## Search among crystals of 5 elements for a given elastic constant C11

Which of 13 crystals of 5 elements has an elastic constant C11 of 337.8 GPa within 10.0 GPa? Elastic constant C11 is calculated one candidate at a time with PBE in the unnamed code.

Known mean nearest-neighbour distances of the candidates, taken from earlier calculations, are listed below.

```
candidate      structure  mean nearest-neighbour distance (Å)
CsInWMoO8           P3m1                               1.9397
CsYWMoO8            P3m1                               1.9504
MgZnSiGeO6            R3                               1.8635
Sr4TaNbAl2O12     I4/mmm                               2.0999
LaScAlBiO6            R3                               2.0695
Al4In4SbAs3P4        R3m                               2.4651
NaLiTaNbO6            R3                               1.9797
In2Ag2IBr2Cl        P4mm                               2.8946
CsKPtBr3Cl3          R3m                               2.6845
ZnBe2Cd3Se5S        P3m1                               2.4171
BaNaTiBiO6         F-43m                               2.1723
Zn4SiGeSn2O12         R3                               1.9237
CsTlPtBr3Cl3         R3m                               2.6697
```

The search is guided by earlier results for crystals of 5 elements: where the mean nearest-neighbour distance is larger, the elastic constant C11 is mostly lower.

ZnBe2Cd3Se5S first. Its elastic constant C11 comes out as 74.5 GPa. Below the target, so a smaller mean nearest-neighbour distance is tried next. Zn4SiGeSn2O12, at 1.9237 Å, gives 341.8 GPa. Match found after two runs: this crystal meets 337.8 GPa within tolerance.